Calculations with PBEsol in VASP 6.6.1 were used to find the pressure at which the minimum optical phonon frequency of NiPtSi (half-Heusler) came to 190.5 cm⁻¹, to within 1.0 cm⁻¹. Runs were available for 0, 2.5, 5 and 10 GPa, and only for these.

The run at 2.5 GPa came first and yielded 197.6 cm⁻¹. The value was above the target. With one run only the direction was unknown, so 10 GPa was tried next, giving 217.6 cm⁻¹. A linear estimate from the last two runs put the target at about -0.2 GPa. The run was made at 0 GPa, the closest setting available, and gave 190.3 cm⁻¹. With this the target of 190.5 cm⁻¹ was met within the tolerance, and the search stopped.